Which of these 9 crystals that contain barium has a volume per atom of 16.312 Å³, within 0.600 Å³? I calculate the volume per atom one candidate at a time, with BEEF-vdW in VASP. Each candidate with its known mean atomic mass:

| candidate | structure | mean atomic mass (u) |
|---|---|---|
| BaSrO4 | Cmmm | 48.16 |
| BaZrN2 | R-3m | 64.14 |
| BaSrZr2O6 | R3m | 50.34 |
| BaSrCu2Ge6 | Amm2 | 78.78 |
| BaTiO3 | R3m | 46.64 |
| BaNaNb2O6 | P4/mmm | 44.21 |
| BaYSe2F | P4/mmm | 80.64 |
| Ba3InO | Pm-3m | 108.56 |
| BaAl2SnO6 | P4/mmm | 40.60 |

Among crystals that contain barium, a higher mean atomic mass has mostly gone with a larger volume per atom in earlier results. This guides my choice.

First candidate: BaSrCu2Ge6. Result: 21.585 Å³. Too high. Moving to a lower mean atomic mass, the next choice is BaSrZr2O6 (50.34 u), which yields 14.966 Å³. Below target. The next choice is BaZrN2, with a higher mean atomic mass of 64.14 u, giving 16.171 Å³. This is the crystal I was looking for.